Finding the biaxial strain in the (0001) plane at which Pb3Se2S (P-3m1) reaches a target strain normal to the plane

For Pb3Se2S (P-3m1), we look for the biaxial strain in the (0001) plane that gives a strain normal to the plane of −0.66 % within 0.20 %. Each run is a calculation with r2SCAN in VASP 6.6.1. Runs are available at -1.5, -0.75, +0.75 and +1.5 % and at no other settings.

At −0.75 %, the calculation yields 0.77 %.

It is known that a crystal that is stretched in a plane usually gets thinner across it. With the present value too high, the search therefore continues with +1.5 %, and the result is −1.57 %.

From the last two runs, a linear estimate gives about +0.62 %. The next run is made at +0.75 %, the setting closest to it, with the result −0.79 %.

Since this is within the tolerance, the search is complete.